The question here: at what pressure does the shortest interatomic distance of InSe (P6_3/mmc) reach 2.634 Å, within 0.005 Å? We answer it with PBE+D3(BJ) calculations in the unnamed plane-wave code. Calculations can be done at -1, 0, 0.9, 2.1, 15, 22.5 and 30 GPa and at no other settings.

Starting at 0.9 GPa, we obtain 2.648 Å. The current value is too high. From physics, pressure usually brings the atoms closer together, so the search moves on to 2.1 GPa. The result is 2.635 Å. That is within the tolerance, so the search ends here after two runs.